Finding the biaxial strain in the (001) plane at which KMgF3 (cubic perovskite) reaches a given minimum direct gap

The task is to determine the biaxial strain in the (001) plane that brings the minimum direct gap of KMgF3 (cubic perovskite) to 9.65 eV, allowing a deviation of 0.02 eV. Each run is an HSE06@PBE calculation in GPAW 26.7.0. Before the calculations, each structure was relaxed using PBEsol. Consider only -1.6, -0.8, 0, +0.8 and +1.6 %, since runs at any other setting are not possible here.

The first run, at 0 %, gives 9.83 eV. The value is above the target, and a single point gives no direction. We therefore try −1.6 %, which gives 10.00 eV. The line through the two most recent results meets the target at roughly +1.69 %. Rounded to an available setting, this is +1.6 %, giving 9.64 eV. This lies within the tolerance, and the search ends.